Search among crystals that contain chromium for a target elastic constant C44

The aim was to find which of 12 crystals that contain chromium had an elastic constant C44 of 117.2 GPa, within 4.0 GPa. The elastic constant C44 was calculated for one candidate at a time with SevenNet-0 in SevenNet 0.13.0. Earlier calculations had already given the volume per atom for every candidate. These values are shown in the table.

| candidate | structure | volume per atom (Å³) |
|---|---|---|
| Na2CrCoO4 | P-3m1 | 10.698 |
| Zr2Cr2SiC3 | P3m1 | 12.079 |
| CrFe8W3 | P3m1 | 12.016 |
| NbCrC2 | R-3m | 10.030 |
| CrAgTeSe | R3m | 23.591 |
| CrNi2Mo | P4/mmm | 12.263 |
| ZnCrFeHg | P4mm | 14.733 |
| Ta3NbCr2C6 | P3 | 11.349 |
| TaCrC2 | R-3m | 10.031 |
| TiCrC2 | R-3m | 9.159 |
| MnCr4FeS8 | F-43m | 17.899 |
| Ta3Cr2WC6 | P3 | 11.024 |

Earlier results for crystals that contain chromium showed that those with a larger volume per atom mostly had a lower elastic constant C44. This trend guided the choice of candidates. The first calculation, for MnCr4FeS8, returned 26.7 GPa. Too low. A smaller volume per atom was sought, and NbCrC2, at 10.030 Å³, gave 116.5 GPa. It matched 117.2 GPa within the tolerance, which identified it as the crystal looked for. The search took two runs.